## Finding the strain along [001] under uniaxial stress that gives Hf3TiN2 (Amm2) a chosen mean nearest-neighbour distance

The aim is to find the strain along [001] under uniaxial stress at which Hf3TiN2 (Amm2) has a mean nearest-neighbour distance of 2.167 Å, within 0.003 Å. The runs use PBE in CP2K. Runs can be made at -1.2, 0, +1.2 and +2.4 % only.

The first run is made at 0 %. The result is 2.173 Å. The last result was too high. In general, stretching a crystal usually moves its atoms apart. This led to -1.2 % as the next setting, with a result of 2.159 Å. The results for -1.2 % and 0 % lie on either side of the target of 2.167 Å. These two settings are neighbours, so no setting between them is available. Neither result is within the tolerance. The nearer one is 0 %, at 2.173 Å. A straight line between them gives about -0.5 %.